Finding a crystal with the required band gap among crystals of space group I-42d

Problem: which of the 15 crystals of space group I-42d has a band gap of 3.59 eV, to within 0.10 eV? The band gap is calculated with LDA in CP2K, one candidate at a time. From earlier calculations, the mean nearest-neighbour distances of the candidates are as follows.

```
candidate,mean nearest-neighbour distance (Å)
GaBAs2,2.17
Si2GeC,2.03
AlInAs2,2.48
MgSiN2,1.83
CuInS2,2.31
Mg2SeS,2.48
MgGeN2,1.90
AlCuSe2,2.38
AlCuS2,2.25
AgPN2,1.81
AgGaS2,2.33
Cd2TeSe,2.67
ZnCN2,1.41
GeSn2N4,1.88
MgCN2,1.43
```

For crystals of space group I-42d, earlier results show the band gap is mostly smaller where the mean nearest-neighbour distance is larger. That points the way.

First, GeSn2N4: 0.97 eV.

Too low, so ZnCN2 is tried next, with its smaller mean nearest-neighbour distance of 1.41 Å. Result: 3.60 eV.

We have found the crystal matching 3.59 eV, after two runs.